Calculations with SevenNet-l3i5 in SevenNet determine at which biaxial strain in the (100) plane the density of Fe6Co2NiPt3 (Amm2) reaches 11.793 g/cm³ within 0.010 g/cm³. The accessible settings are limited to 0, +0.75, +1.5 and +2.25 %.

The first run, at 0 %, gives 11.956 g/cm³.

As stretching a crystal usually lowers its density and the result so far is too high, the search moves to +1.5 %, giving 11.797 g/cm³. This meets the target within tolerance, which ends the search.